We determine the strain along [111] under uniaxial stress at which the volume per atom of SrTiO3 (cubic perovskite) reaches 11.47 Å³, within 0.01 Å³, using LDA calculations in VASP. Calculations are available only at -1.2, 0, +1.2 and +2.4 %.

A first run at 0 % returns 11.52 Å³. It is known that stretching a crystal usually gives it more volume. As the result was too high, the search moved to -1.2 % and obtained 11.45 Å³. Between -1.2 % and 0 %, two adjacent settings, the result passes through 11.47 Å³ without either run falling within the tolerance. The search thus ends without a match. The nearest result, 11.45 Å³, belongs to -1.2 %, and interpolation places the target at about -0.9 %.